At which biaxial strain in the (001) plane does the in-plane stress of FeHSe2 (Pnnm) reach −5.42 GPa, within 0.40 GPa? Calculations with PET-OMat-S in UPET answer this. Runs can only be done at -2, -1, +1 and +2 %.

At −1 %, the first value is −2.87 GPa. The current result is too high, and more stretching needs more tensile stress. The search therefore continues with −2 %, which gives −5.20 GPa. This is within the tolerance, and the search ends after two runs.